**Searching among crystals that contain boron for a target density**

Among 14 crystals that contain boron, we look for a density of 7.74 g/cm³, within 0.40 g/cm³. The density of each candidate is calculated in turn, with PBE in VASP 6.6.1.

We do know one thing in advance: the mean atomic mass of each candidate, listed below.

| candidate | structure | mean atomic mass (u) |
|---|---|---|
| InBSbAs | P3m1 | 80.58 |
| ScB3O6 | C2 | 17.34 |
| Mg3B2S6 | Pnnm | 26.08 |
| AlB2P3 | Imm2 | 23.59 |
| MnCoB2 | Amm2 | 33.87 |
| Sc2PbB2S7 | R32 | 45.26 |
| Sc2InB3N6 | Amm2 | 26.77 |
| CoPtB2 | Pmn2_1 | 68.91 |
| V3B3N8 | Pm | 21.24 |
| Al3BAs4 | Pm | 48.93 |
| TmNi2B2C | I4/mmm | 53.32 |
| GaBPN | R3m | 31.38 |
| Ta3B2 | P4/mbm | 112.89 |
| Al6BAs6P | Imm2 | 46.66 |

The search is guided by a trend seen in earlier results for crystals that contain boron, where a higher mean atomic mass mostly goes with a higher density.

Our first calculation is for AlB2P3, with a result of 2.72 g/cm³. We fell short, so next comes TmNi2B2C, whose mean atomic mass of 53.32 u is higher. Its result is 8.20 g/cm³. Drawing a straight line through the two latest results, we expect the target at a mean atomic mass of about 50.82 u. We take Al3BAs4, at 48.93 u, and obtain 3.87 g/cm³. After three runs, the search ends without a match. The results so far, together with the rule that guided the search, place the wanted crystal at a mean atomic mass between 48.93 u and 53.32 u, but none of the untried candidates falls in that range. The closest result was that of TmNi2B2C, at 8.20 g/cm³.